The search covers 11 crystals of three elements, looking for a minimum direct gap of 1.4 eV with a tolerance of 0.1 eV. Each candidate is calculated separately with PBE in CP2K.

Earlier calculations provide the formation energy of all candidates, as summarized below.

```
candidate	structure	formation energy (eV/atom)
ScInO3	R3m	-2.4630
SrLiP	P-62m	-0.9754
ZrSiO4	P4/nbm	-2.9646
Zn3Se2S	Imm2	-0.7760
KBiS2	R-3m	-0.8303
SrSnO2	R3m	-1.8188
Sc5Ga2N7	R-3m	-1.4161
WSnO5	Pc	-1.7110
HfGeO4	P2/c	-2.5167
YAlN2	I4_1/amd	-1.2577
Ga4GeO8	C2/m	-1.7311
```

The choice is guided by earlier results for crystals of three elements: in these, a higher formation energy mostly comes with a smaller minimum direct gap.

For SrLiP, the first candidate, the result is 1.6 eV. This is too high, so a crystal with a higher formation energy is next: KBiS2, with −0.8303 eV/atom. It gives 1.7 eV. The result for KBiS2 moved away from the target, against the rule of thumb, so the formation energy is not all that matters. The search continues. Since the result exceeds the target, the next choice is Zn3Se2S, whose formation energy of −0.7760 eV/atom is higher. It yields 1.3 eV. The target of 1.4 eV is met by Zn3Se2S, at 1.3 eV, after three runs.